Using GPAW 26.7.0 with PBEsol, we search for the thickness of a film with (110) faces at which InP (zinc blende) has a surface energy of 0.573 J/m², to within 0.006 J/m². Runs can be done at 4.2, 8.3, 12.5 and 16.6 Å, but not at any setting in between or beyond.

We start at 12.5 Å and get 0.696 J/m². Since the result is too high and the direction is not yet known, we make a second run at 16.6 Å. The result is 0.698 J/m². The direction was wrong. Going to the other side, at 8.3 Å, gives 0.686 J/m². That moved in the right direction without getting there, so we go on to 4.2 Å and get 0.574 J/m². That falls close enough to 0.573 J/m², and the search is done.